# SiGe7 (Cmm2): finding the biaxial strain in the (001) plane that gives a chosen mean nearest-neighbour distance

We seek the biaxial strain in the (001) plane at which the mean nearest-neighbour distance of SiGe7 (Cmm2) comes to 2.439 Å, within 0.002 Å. Each run is a calculation with r2SCAN in GPAW. Runs are possible at -1, 0, +1 and +2 % and at no other setting.

A first calculation at 0 % gives 2.423 Å.

The value so far is too low. It is known that stretching a crystal usually moves its atoms apart. The next setting is therefore +2 %, on the side this points to. It gives 2.442 Å.

The target is enclosed by the runs at 0 % and +2 %. At +1 %, inside that range, the value is 2.434 Å.

No available setting meets the target of 2.439 Å. The two neighbouring settings +1 % and +2 % give results on either side of it. Both miss the tolerance. The nearest result is that of +2 %, which gives 2.442 Å. Linear interpolation places the target at about +1.6 %.